The question here is the biaxial strain in the (100) plane at which ZnHg2Te3 (C2) attains a volume per atom of 29.109 Å³, within 0.070 Å³, and it is answered by calculations with PBEsol in the unnamed plane-wave code. Runs could be performed at -2, -1, 0, +1 and +2 % and at no other settings.

A first calculation at -1 % gives 28.096 Å³. The value so far was too low. Since stretching a crystal usually gives it more volume, the next run moved to 0 %, which gave 28.424 Å³. The last two runs, joined by a straight line, point to about +2.1 %. The closest available setting, +2 %, gives 29.086 Å³. Since this is within the tolerance of the target value, the search was complete after three runs.